At what share of Nb replaced by Ta does the maximum zone-centre vibration frequency of Nb3AsP2 (Cm) reach 334.34 cm⁻¹, to within 1.00 cm⁻¹? We answer this with MACE-MPA-0 calculations in MACE 0.3.16. Calculations are available only at 33.3, 50, 83.3 and 100 %, so the answer has to be one of these settings.

At 100 %, the starting point, the result is 351.92 cm⁻¹. The first run used a setting at the end of the available range, and its result was too high. Only settings on one side therefore remain, and the next to try is 83.3 %, which gives 351.02 cm⁻¹. Still short of the target, we push on to 50 %, where the result is 334.19 cm⁻¹. This is within the tolerance, so the search ends here. For the record, interpolating between the runs gives about 50.3 % as the setting for exactly 334.34 cm⁻¹.